We look for the strain along [111] under uniaxial stress at which KTaO3 (cubic perovskite) has a minimum direct gap of 2.54 eV, within 0.01 eV, using rVV10 in Quantum ESPRESSO. Keep in mind that runs can be done only at -4.5, -3, -1.5 and 0 %.

The first run, at 0 %, gives 2.80 eV.

Starting from an extreme setting gave a value that is too high. That leaves settings on one side only, and the next run, with −1.5 %, gives 2.73 eV.

A linear estimate from the last two runs puts the target near −5.6 %. We run at −4.5 %, the closest setting available, and get 2.54 eV.

The result lies within the tolerance, and the search is done after three runs.

The table below lists every run described above, in the order in which it was made.

```
strain (%)  minimum direct gap (eV)
0                              2.80
−1.5                           2.73
−4.5                           2.54
```